For Mg2AlCuSe4 (I-42m), I look for the biaxial strain in the (100) plane that brings the volume per atom to 23.7 Å³, with a tolerance of 0.1 Å³. Each run is an r2SCAN calculation in the unnamed code. The settings at which I am able to carry out runs are -3, -1.5, 0, +1.5 and +3 %.

At 0 % the calculation gives 23.9 Å³. My result is too high at this point. Since stretching a crystal usually gives it more volume, the next setting should be -3 %. It gives 23.3 Å³. Fitting a straight line through the two latest runs, I estimate -1.0 %. At -1.5 %, the closest setting available, the value is 23.6 Å³. I have reached the target of 23.7 Å³: -1.5 % gives 23.6 Å³, and the search needed three runs.